This search determined the share of Cl replaced by Br at which the density of HfTiN2Cl2 (P2_1/m) equalled 5.34 g/cm³ within 0.05 g/cm³, using SevenNet-0+D3(BJ) in SevenNet 0.13.0. The runs were restricted to the following settings: 0, 25, 50, 75 and 100 %.

The first run, at 0 %, gave 5.06 g/cm³. The first run, at an extreme setting, had fallen short of the target. With only one direction open, 25 % came next. Its result was 5.24 g/cm³. A straight line through the last two runs reached the target at about 39 %. The nearest available setting, 50 %, gave 5.51 g/cm³. The results for the neighbouring settings 25 % and 50 % lay on either side of 5.34 g/cm³, and both were outside the tolerance. The closest was 5.24 g/cm³, obtained with 25 %. Interpolating linearly between the two results gave about 34 % for the target.